### Finding the pressure that gives HgSe (zinc blende) a target lattice parameter a

At which pressure does the lattice parameter a of HgSe (zinc blende) come to 6.058 Å, within 0.010 Å? Calculations with r2SCAN in GPAW answer this. No values are stored for settings other than 0, 2, 4, 6 and 8 GPa.

The search opens with a run at 2 GPa, which gives 6.122 Å. So far the result is too high, and pressure usually shortens the lattice parameters. This points to 4 GPa as the next setting. It gives 6.059 Å. This is within the tolerance, so the search ends here.